For NaCNO (R3m), the share of Na replaced by Li is varied until the density is within 0.005 g/cm³ of 1.792 g/cm³. The runs use MACE-MPA-0 in MACE. Results can be obtained for 0, 33.3, 66.7 and 100 %, and for no setting in between or beyond.

The initial run is at 66.7 %. It gives 1.709 g/cm³.

A second run at 33.3 % is needed to establish the direction, since the first value is too low. It gives 1.736 g/cm³.

Moving further in the same direction to 0 % gives 1.794 g/cm³.

This meets the target within the tolerance. The search ends after three runs.